The task is to find, among 12 crystals that contain germanium, a crystal with a maximum zone-centre phonon frequency without LO shift of 182.5 cm⁻¹, within 20.0 cm⁻¹. Candidates are calculated one after another with MACE-MPA-0 in MACE 0.3.16.

For each candidate, the volume per atom has already been calculated. These values are collected in the following table.

\begin{tabular}{lrr}
\hline
candidate & structure & volume per atom (Å³) \\
\hline
LaFePtGe2 & I-4m2 & 18.75 \\
ZrGe3O8 & P2/m & 10.60 \\
CaGe2PbO6 & Fm-3m & 11.52 \\
Mg2HfGeO6 & R3 & 10.88 \\
Zn3Ge2 & P4/mbm & 17.93 \\
Ge4Te2SeS & P2/m & 24.12 \\
GeSiC2 & P-4m2 & 11.43 \\
SiGeO4 & P6\_3 & 17.18 \\
Cd4SiGeO8 & I-4 & 14.72 \\
Nb3Si4Ge2C5 & Cm & 12.68 \\
Pt7SiGe & P3m1 & 15.79 \\
Si14GeSn & P-42m & 21.48 \\
\hline
\end{tabular}

For crystals that contain germanium, earlier results indicate that a larger volume per atom mostly goes with a lower maximum zone-centre phonon frequency without LO shift, and the choice of candidates is guided by this.

The search opens with GeSiC2. Its maximum zone-centre phonon frequency without LO shift is 732.6 cm⁻¹. The value is above the target, which points to a larger volume per atom. Accordingly, Zn3Ge2 (volume per atom 17.93 Å³) is calculated and gives 184.4 cm⁻¹. This agrees with the target of 182.5 cm⁻¹ within the tolerance, which identifies the crystal sought after two runs.